At what pressure does the volume per atom of ReMo2S6 (P3m1) come to 16.662 Å³, within 0.030 Å³? I answered this with PBE+D3(BJ) calculations in VASP 6.6.1. For this part of the report, the only settings that could be modelled were 0, 1, 1.5 and 2 GPa.

At 0 GPa, the first calculation gives 17.143 Å³. It is known that pressure lowers the volume per atom. As the result up to this point was too high, this pointed towards 1 GPa, which gave 16.782 Å³.

A linear estimate based on the last two runs gives about 1.33 GPa. The nearest available setting is 1.5 GPa, and there the result is 16.657 Å³. The result is within the tolerance of the target, so the search finished after three runs.